Finding a target density of states near the Fermi level among films that contain mercury

Which of 9 films that contain mercury has a density of states near the Fermi level of 0.20 states/eV per atom, within 0.03 states/eV per atom? I calculate the density of states near the Fermi level with r2SCAN in the unnamed code, one candidate at a time.

Before starting, I list the mean nearest-neighbour distance of the candidates, which earlier calculations have already provided.

```
candidate          crystal structure                     film  mean nearest-neighbour distance (Å)
Y4InAgHg2(11-20)                R-3m                   10.3 Å                                3.118
TiCo2Hg(110)                 Heusler                    8.6 Å                                2.421
Au9HgSn2(100)                     C2                   13.1 Å                                2.799
Cd5HgO6(010)                    C2/m                   10.0 Å                                2.280
KHg2(100)                       Imma                    7.6 Å                                3.247
ZnHgPd2(101)                       –   9 Å, Hg at the surface                                2.609
MgHgS2(110)                   P4/mmm                   13.6 Å                                2.637
Th4AgHg(101)                       –   9 Å, Hg at the surface                                3.096
Al21Ag5Hg2(11-20)                  –  10 Å, Hg at the surface                                2.736
```

In earlier results for films that contain mercury, the mean nearest-neighbour distance and the density of states near the Fermi level mostly rise together: a larger mean nearest-neighbour distance usually means a higher density of states near the Fermi level. I let this guide the search. The first candidate is TiCo2Hg(110), and its density of states near the Fermi level comes out as 0.90 states/eV per atom. This is too high, so I take a crystal with a smaller mean nearest-neighbour distance next: Cd5HgO6(010), whose mean nearest-neighbour distance is 2.280 Å. It gives 0.19 states/eV per atom. With this result I have found the crystal I was looking for.